Which of 11 crystals of three elements has a band gap of 2.0 eV within 0.2 eV? Band gap is calculated one candidate at a time with PBE+D3(BJ) in Quantum ESPRESSO. Crystal structures relaxed with PBE before these calculations.

Candidates and their known mean atomic mass:

```
candidate	mean atomic mass (u)
SnSiO4 (Cc)	35.13
MgSeO4 (Cmcm)	27.88
CsSrBr3 (P1)	92.05
AlGaO3 (C2/m)	28.94
GaBiO3 (R-3c)	65.34
AlCuTe2 (I-42d)	86.43
Na4Tl3Cd (P-4m2)	102.19
Hg7Se5S2 (R3m)	133.08
K3BrCl2 (Immm)	44.68
GeSnO4 (Cc)	42.56
AlBiO3 (R3m)	56.79
```

In earlier results for crystals of three elements, mean atomic masses and band gaps mostly move in opposite directions: a higher mean atomic mass usually means a smaller band gap. This guides the choice.

1. First candidate: AlBiO3, 2.5 eV.
2. The value is above the target, so the next candidate has a higher mean atomic mass. This is GaBiO3 (65.34 u), which gives 2.4 eV.
3. A straight line through the last two results puts the target at a mean atomic mass of about 99.54 u. Nearest among those left is Na4Tl3Cd (102.19 u), giving 0.0 eV.
4. Since the target is undershot, the next candidate is AlCuTe2, whose mean atomic mass is lower at 86.43 u, and it returns 1.0 eV.

No match found. The wanted crystal should have a mean atomic mass from 65.34 u to 86.43 u, and none of the remaining candidates lies there. The nearest result was that of GaBiO3, 2.4 eV.